The question here is which biaxial strain in the (001) plane sets the minimum direct gap of Bi2Sb2Te3Se3 (Pm) to 0.50 eV, within 0.01 eV, and we answer it with HSE06 calculations in VASP. We use crystal structures that were relaxed beforehand with PBE+D3(BJ). Calculations are possible at -1.5, -1, -0.5 and 0 % and at no intermediate or further settings.

A first calculation at 0 % gives 0.44 eV. A first result below the target at the outermost setting leaves only one direction open. The search therefore turns to -0.5 % and finds 0.47 eV. A straight line through the last two runs reaches the target at about -1.00 %. The nearest available setting is -1 %, and it gives 0.50 eV. This is close enough to the target of 0.50 eV, which ends the search after three runs.